Searching crystals of space group C2 for a set band gap

Among 12 crystals of space group C2, the aim was a band gap of 0.558 eV to within 0.100 eV. Each candidate was calculated in turn with PBE in VASP.

The mean nearest-neighbour distance of each candidate was known from earlier calculations:

| candidate | mean nearest-neighbour distance (Å) |
|---|---|
| Na2BiSbO4 | 2.1425 |
| CaMgHN | 2.1976 |
| ZrTiGe4O12 | 1.7809 |
| Li2HfMoO6 | 1.9685 |
| Ga6SbAs2P3 | 2.4399 |
| Ta3Nb3C5N | 2.1396 |
| SiGe2SnS8 | 2.2144 |
| SrZrNb2O8 | 1.9579 |
| LiTaNbAgO6 | 2.0120 |
| Y2Sc4Al3GaIn2N12 | 2.1371 |
| TiTaSi2Ge2 | 2.5955 |
| LuScGe2O7 | 1.8391 |

For crystals of space group C2, a larger mean nearest-neighbour distance had mostly come with a smaller band gap in earlier results, so the search followed that trend.

First, Li2HfMoO6 was calculated and gave 2.650 eV. This was too high, so the next candidate had a larger mean nearest-neighbour distance: Ga6SbAs2P3, at 2.4399 Å. It gave 0.494 eV. With this result the crystal was identified, and the search was complete.